**Finding the biaxial strain in the (0001) plane at which VMoSe4 (P-6m2) has a desired mean nearest-neighbour distance**

To establish the biaxial strain in the (0001) plane at which the mean nearest-neighbour distance of VMoSe4 (P-6m2) equaled 2.503 Å to within 0.001 Å, a series of rev-vdW-DF2 calculations was run in VASP 6.6.1. Only the settings -2.25, -1.5, -0.75 and 0 % were available for the calculations.

We started at 0 % and obtained 2.515 Å. The next step followed from the fact that stretching a crystal usually moves its atoms apart. Given that the value so far was too high, −0.75 % was evaluated and produced 2.509 Å. A straight line through the last two runs reached the target at about −1.50 %. The nearest available setting, −1.5 %, gave 2.503 Å. This met the target of 2.503 Å within the tolerance, completing the search after three runs.